## W2Se3S (single layer): share of W replaced by Mo required for a target effective hole mass

Calculations with GLLB-SC in GPAW determine at which share of W replaced by Mo the effective hole mass of W2Se3S (single layer) reaches 0.591 mₑ within 0.009 mₑ. The structures had been relaxed with r2SCAN before these calculations. Runs exist for 0, 25, 50, 75 and 100 % and for no other setting.

A first run at 25 % gives 0.461 mₑ.
Too low, but with one run the direction is unknown. A second run at 75 % gives 0.550 mₑ.
A linear estimate from the last two runs puts the target at about 98 %. The nearest setting available is 100 %, which gives 0.594 mₑ.
The result matches the target of 0.591 mₑ within tolerance, and no further runs are needed.